## Finding the share of Ti replaced by Zr that gives TiB2 (P6/mmm) a chosen density

The aim is to find the share of Ti replaced by Zr at which TiB2 (P6/mmm) has a density of 5.428 g/cm³, to within 0.100 g/cm³. Each trial setting is calculated with PET-OMAD-S using UPET 0.3.1. Runs are available at 0, 33.3, 66.7 and 100 % and at no other settings.

The first run, at 100 %, gives 6.198 g/cm³. With the first run at a limit of the range and its value too high, the remaining choices all lie on one side. The run at 33.3 % yields 5.144 g/cm³. Drawing a straight line through the last two points puts the target near 51 %. We run the closest available setting, 66.7 %, and obtain 5.695 g/cm³. No setting reaches the target of 5.428 g/cm³. It lies between the results for the neighbouring settings 33.3 % and 66.7 %, but neither is within the tolerance. The closest is 66.7 %, with 5.695 g/cm³. A straight line between the two results would reach the target at about 51 %.